# Screening crystals of space group F-43m by band gap

We want a crystal among 10 crystals of space group F-43m whose band gap is 0.56 eV to within 0.08 eV. Each candidate is calculated separately with PBEsol in CP2K. The crystal structures had been relaxed with PBE before these calculations. The table lists the known mean atomic mass of every candidate.

```
candidate	mean atomic mass (u)
ZnCdCo4O8	38.7
MgCdCo4O8	35.7
LiInIr4O8	72.8
BaSrHfNbO6	59.2
InCuIr4O8	76.8
BaSrZrHfO6	59.1
Na2CdSi	46.6
BaSrMgTeO6	47.3
LaTiAlSnO6	42.8
BaSrHfTaO6	68.0
```

In earlier results on crystals of space group F-43m, the band gap was mostly smaller for those with a higher mean atomic mass. This trend guides the choice.

1. For InCuIr4O8, the first candidate, the calculated band gap is 0.00 eV.
2. The result lies below the target. A crystal with a lower mean atomic mass comes next, BaSrHfTaO6 (68.0 u), and gives 0.00 eV.
3. To raise the value, the next choice has a lower mean atomic mass: BaSrHfNbO6, with 59.2 u, giving 0.00 eV.
4. Since the value falls short of the target, we pick Na2CdSi, with a lower mean atomic mass of 46.6 u. Its result is 0.00 eV.
5. The last result is below the target, so ZnCdCo4O8 follows, whose mean atomic mass of 38.7 u is lower. It yields 0.53 eV.

That matches the target of 0.56 eV, and the search among the crystals stops here.